Screening of crystals of space group P-43m for volume per atom

Which of 14 crystals of space group P-43m has a volume per atom of 27.97 Å³, within 0.50 Å³? The volume per atom is calculated for one candidate at a time with MACE-MPA-0 in MACE. Each candidate's mean atomic mass, known in advance, is given below.

| candidate | mean atomic mass (u) |
|---|---|
| Be4TeSe3 | 50 |
| Zr4CoIr3Sb4 | 124 |
| Ge5Sn3 | 90 |
| Zr3TiPd4Sn4 | 102 |
| InB3P4 | 34 |
| Al4Sb3P | 63 |
| Ga4Sb3P | 84 |
| TiSi3O8 | 22 |
| Si3P4 | 30 |
| GaIn3As4 | 89 |
| B4Sb3P | 55 |
| Al4AsP3 | 34 |
| Zn4TeS3 | 61 |
| Si5Ge3 | 45 |

In earlier results for crystals of space group P-43m, those with a higher mean atomic mass mostly showed a larger volume per atom. Candidates are chosen with this in mind.

For Si5Ge3, the first candidate, the volume per atom comes out as 21.38 Å³. Too low, so the search turns to a higher mean atomic mass, choosing Ga4Sb3P (84 u), which gives 27.27 Å³. A straight line through the last two results puts the target at a mean atomic mass of about 89 u. Of those left, GaIn3As4 comes nearest (89 u) and gives 28.23 Å³. This crystal meets the criterion, and the search concludes after three runs.